PbBiSbTe4 (I-4m2): finding the pressure that gives the wanted lattice parameter a

We want the lattice parameter a of PbBiSbTe4 (I-4m2) to be 6.2818 Å, give or take 0.0080 Å. The setting we change is the pressure. Each run is a PET-OMat-S calculation in UPET 0.3.1. Pick from 0, 1, 2, 3 and 4 GPa. Those are the only settings we can run.

The first run, at 0 GPa, gives 6.3460 Å. The last value was too high. Since pressure usually shortens the lattice parameters, the right move is toward 2 GPa. The result there is 6.2578 Å. Using a straight line through the last two runs, we expect the target near 1.5 GPa. The closest setting is 1 GPa, and it gives 6.2991 Å. The settings 1 GPa and 2 GPa are neighbours, and the target of 6.2818 Å lies between their results. Neither result is within the tolerance, though. The closest is 1 GPa, with 6.2991 Å. A straight line between the two results reaches the target at about 1.4 GPa.